Calculations with rev-vdW-DF2 in VASP 6.6.1 are used to determine the biaxial strain in the (001) plane at which Ba2SnO4 (I4/mmm) has a volume per atom of 16.71 Å³, within 0.03 Å³. Because the runs were restricted to -1.6, -0.8, 0, +0.8 and +1.6 %, intermediate settings are not considered here.

At 0 %, the initial calculation yields 16.53 Å³. Given that stretching a crystal usually gives it more volume, and that the present value is too low, the setting +1.6 % follows. Its result is 16.88 Å³. A linear estimate based on the last two results gives about +0.82 %. At +0.8 %, the nearest available setting, the value is 16.71 Å³. In total three runs were needed, as this result falls within the tolerance.

A complete record of the runs, in the order they were made, is given below.

| strain (%) | volume per atom (Å³) |
|---|---|
| 0 | 16.53 |
| 1.6 | 16.88 |
| 0.8 | 16.71 |